The strain along [1-100] under uniaxial stress that gives HfWC2 (R-3m) a chosen transverse strain

At which strain along [1-100] under uniaxial stress does the transverse strain of HfWC2 (R-3m) reach 0.24 %? A deviation of 0.05 % is allowed. The runs use PBE in VASP. The settings at which a calculation may be performed are restricted to -2, -1, +1 and +2 %.

At -2 %, the first run yields 0.49 %. So far the result was too high. It is known that a crystal that is stretched in one direction usually shrinks across it. That pointed to -1 % as the next setting. The run gave 0.24 %. This result is within the tolerance. In total the search used two runs.